# Finding a target band gap among crystals of space group Pmc2_1 that contain nitrogen

This section looks for a band gap of 0.68 eV, within 0.05 eV, among 8 crystals of space group Pmc2_1 that contain nitrogen. We compute the band gap of each candidate separately, with PBEsol in VASP 6.6.1. The table below gives the volume per atom of every candidate. These values come from earlier calculations.

| candidate | volume per atom (Å³) |
|---|---|
| AlCdNO | 12.774 |
| Ga2PN | 15.298 |
| InAlN2 | 12.754 |
| ZnAlNO | 11.057 |
| GaInAsN | 18.484 |
| AlSbN2 | 16.064 |
| AlGaAsN | 16.014 |
| AlGaSbN | 18.205 |

Earlier results for crystals of space group Pmc2_1 that contain nitrogen show that those with a larger volume per atom mostly have a smaller band gap. This guides the choice of candidate.

Ga2PN is calculated first. It gives 0.15 eV. Too low. The next candidate should have a smaller volume per atom. InAlN2, at 12.754 Å³, gives 1.34 eV. This lies above the target. We therefore try AlCdNO, whose volume per atom is larger, at 12.774 Å³. Its result is 0.77 eV. The search aimed at 0.68 eV. From the results and the guiding rule, the volume per atom of the wanted crystal should fall between 12.774 Å³ and 15.298 Å³. No untried candidate lies there. The value for AlCdNO, 0.77 eV, came closest. The search therefore ended without a result.